Selecting among crystals of space group I4/mmm that contain copper by Fermi velocity

The aim here is to find which of 9 crystals of space group I4/mmm that contain copper has a Fermi velocity of 3.63 ×10⁵ m/s within 0.10 ×10⁵ m/s, calculating the Fermi velocity with PBE in VASP for one candidate at a time. Before these calculations, all structures were relaxed with PBEsol. The mean atomic mass, already known for each candidate, is listed in the following table.

```
candidate	mean atomic mass (u)
Cu2Pt	107.4
Ti2AlCu	46.6
NiCu2	61.9
Ti2InCu	68.5
Co2NiCu	60.0
Ti2GaCu	57.3
NiCu2Ag	73.4
CoCu2	62.0
Ni2Cu	60.3
```

Among crystals of space group I4/mmm that contain copper, a higher mean atomic mass has mostly gone along with a higher Fermi velocity in earlier results, which served as a guide in this search. Starting with Ni2Cu, the calculation yields 2.31 ×10⁵ m/s. The value is too low, which points to a crystal with a higher mean atomic mass, and NiCu2Ag, whose mean atomic mass is 73.4 u, yields 5.88 ×10⁵ m/s. The two most recent results, joined by a straight line, point to a mean atomic mass near 65.1 u, and CoCu2, with 62.0 u the closest of those left, gives 3.61 ×10⁵ m/s. This is the crystal that was sought, and the search ends here.